Among 14 films that contain silicon, we want the one that reaches an ionisation energy of 5.8 eV, within 0.1 eV. We compute the ionisation energy with PBE in GPAW, one crystal after another. The geometry comes from another method: we relax each crystal structure with PBEsol before computing anything else. Earlier calculations tell us the band gap of all the candidates. Let us write them down.

```
candidate            crystal structure                     film  band gap (eV)
ZrSiO4(100)                      I-4m2                    7.4 Å            3.2
ZnSiS3(010)                         Cc                   11.1 Å            1.7
Si2N2O(110)                          –    9 Å, N at the surface            3.7
SiO2(110)                            –   11 Å, O at the surface            4.3
Si2GeN4(010)                    P2_1/m                    5.9 Å            1.7
SiGeSn2O8(010)                    Cmm2                    9.6 Å            0.8
MgSiAs2(11-20)                       –  10 Å, As at the surface            0.4
Si2CN4(100)                       Aea2                   13.8 Å            3.7
SiC(10-10)                      P6_3mc          5.3 Å, H-capped            3.2
Mg5Si5Sb2As8(11-20)                  –  10 Å, Sb at the surface            0.3
ZnSiO3(001)                       C2/m                   11.0 Å            2.9
K2SiF6(110)                      Fm-3m                    8.6 Å            6.5
SiGeO4(100)                       Cmmm                   12.1 Å            2.8
Y2HfSiO7(010)                       Cm                    4.6 Å            3.2
```

We lean on a trend from earlier results. In films that contain silicon, the ones with a larger band gap mostly show a higher ionisation energy, and that tells us where to look.

We start with Si2CN4(100), and its ionisation energy comes out at 6.4 eV. Too high. We move to a smaller band gap and take ZnSiO3(001), whose band gap is 2.9 eV. It gives 7.6 eV. The rule of thumb fails for ZnSiO3(001), whose result moves away from the target. We note that band gap isn't all that counts and keep going. Since we're above the target, we try MgSiAs2(11-20), with its smaller band gap of 0.4 eV. It gives 4.7 eV. That is too low, so we pick a crystal with a larger band gap: ZnSiS3(010), at 1.7 eV, which gives 5.8 eV. That is the one we want, so we stop the search after four runs.